Search over 9 crystals that contain yttrium. Target band gap: 4.0 eV within 0.2 eV. Each candidate is a separate RPBE calculation in GPAW.

The following table gives the formation energy of each candidate. All values come from earlier calculations.

| candidate | structure | formation energy (eV/atom) |
|---|---|---|
| YScAl2O6 | R32 | -2.98 |
| YAlO3 | R-3c | -3.06 |
| YRe2SiC | Cmcm | -0.48 |
| YInN2 | R-3m | -0.55 |
| YRe2SiB | Cmcm | -0.44 |
| YInN2 | P3m1 | -0.57 |
| LaYO3 | P3m1 | -3.26 |
| Y2Re4Si2BC | C2/m | -0.47 |
| LuYGaN3 | Imm2 | -0.88 |

Guide for this search: among crystals that contain yttrium, those with a higher formation energy mostly have a smaller band gap. This comes from earlier results.

First: LuYGaN3. Result: 1.1 eV.

That is too low. Next comes a crystal with a lower formation energy: YScAl2O6, at -2.98 eV/atom. It gives 4.0 eV.

This is the crystal that was looked for. The search ends here.